Screening crystals of space group R-3m by elastic constant C12

We search 14 crystals of space group R-3m for an elastic constant C12 of 66 GPa within 1 GPa, calculating each candidate separately with PBE+D3(BJ) in the unnamed code. Earlier calculations give the volume per atom of each candidate, listed below.

```
candidate  volume per atom (Å³)
Sb2Se3                   26.268
Bi2Te2O                  26.751
Sb2Te3                   31.493
Bi4Te3Se3                30.776
Bi2Te2S                  30.636
MnPbI4                   36.543
Bi2Te2Se                 31.736
InP                      25.740
ZnCl2                    21.382
CdPbI4                   38.425
NaBiSe2                  26.076
BP                       11.495
AlP                      20.811
NaAsSe2                  22.398
```

The search draws on a trend from earlier results: crystals of space group R-3m with a larger volume per atom mostly have a lower elastic constant C12.

1. The search begins with Bi2Te2Se, which gives 20 GPa.
2. The result falls short of the target. We pick BP, with a smaller volume per atom of 11.495 Å³, and obtain 66 GPa.

That matches the target of 66 GPa within the tolerance, and the search ends after two runs.